One at a time, 11 crystals of space group R3m are calculated with r2SCAN+rVV10 in VASP until one reaches a band gap of 1.77 eV, within 0.20 eV. The geometries used here were relaxed with PBEsol in an earlier step. The candidates and their known mean atomic masses:

| candidate | mean atomic mass (u) |
|---|---|
| ScZnAlO4 | 29 |
| Li2IBr | 55 |
| Al5BiSb4 | 83 |
| HfSi2N4 | 42 |
| Cd4Te3Se | 114 |
| Mg4HgS5 | 46 |
| TaNbCN | 75 |
| AlBAs2 | 47 |
| TaWCN | 98 |
| Hg2TeS | 140 |
| Ga3In2N5 | 51 |

In earlier results for crystals of space group R3m, those with a higher mean atomic mass mostly have a smaller band gap. The choice of candidate follows this trend.

1. First calculated is Ga3In2N5: 0.49 eV.
2. Since the result lies below the target, ScZnAlO4 comes next, with a lower mean atomic mass of 29 u. Its value is 3.78 eV.
3. The last two results, joined by a straight line, place the target at a mean atomic mass of about 42 u. HfSi2N4, at 42 u, is nearest and gives 2.75 eV.
4. This is too high, so the next candidate has a higher mean atomic mass: AlBAs2, at 47 u. It gives 0.68 eV.
5. Below the target. Next is Mg4HgS5, whose mean atomic mass is lower at 46 u, giving 1.72 eV.

This crystal fits the target, and no further candidates are needed.